# Crystals of space group Cc screened by Debye temperature

The question was which of 14 crystals of space group Cc had a Debye temperature of 251 K, within 10 K. It was answered by PET-OMAD-S calculations in UPET, one candidate after another. Known values of mean atomic mass for the candidates are listed below.

| candidate | mean atomic mass (u) |
|---|---|
| In2CdSnAs3P | 89.6 |
| BaSbCl | 98.2 |
| Ga2BP3 | 40.5 |
| Si3Ge3N8 | 29.6 |
| Sr2Hf2Pb2As | 145.9 |
| HfSiGeN4 | 47.9 |
| SiS2 | 30.7 |
| Ga2S3 | 47.1 |
| SiSe2 | 62.0 |
| ZnWSe4 | 94.2 |
| Sr2Hf2Pb2Bi | 165.1 |
| Al2S3 | 30.0 |
| Al3As2P | 43.6 |
| ZnSnSbP | 84.2 |

In earlier results for crystals of space group Cc, those with a higher mean atomic mass mostly had a lower Debye temperature, and this trend guided the search. The first candidate was Al3As2P, with a Debye temperature of 400 K. The value exceeded the target, so the search moved to a higher mean atomic mass, taking ZnSnSbP (84.2 u). It gave 252 K. The search ended here, since this crystal was the one being looked for.